# AlTlAs2 (P4/mmm): locating the pressure that yields a chosen mean nearest-neighbour distance

Using PBEsol in GPAW 26.7.0, runs on AlTlAs2 (P4/mmm) are made at several values of pressure until the mean nearest-neighbour distance comes to 2.748 Å, within 0.002 Å. Calculations could be carried out only at the following settings: 0, 1.5, 3 and 4.5 GPa.

Starting at 0 GPa, the calculation yielded 2.782 Å.
Given that pressure usually brings the atoms closer together, a value that is too high indicates on which side the next setting should lie. Accordingly, 1.5 GPa was chosen and gave 2.771 Å.
A straight line through the last two runs reaches the target at about 4.6 GPa. The nearest available setting, 4.5 GPa, gave 2.748 Å.
The result agrees with the target of 2.748 Å within the tolerance, so no further runs are needed. The search took three runs.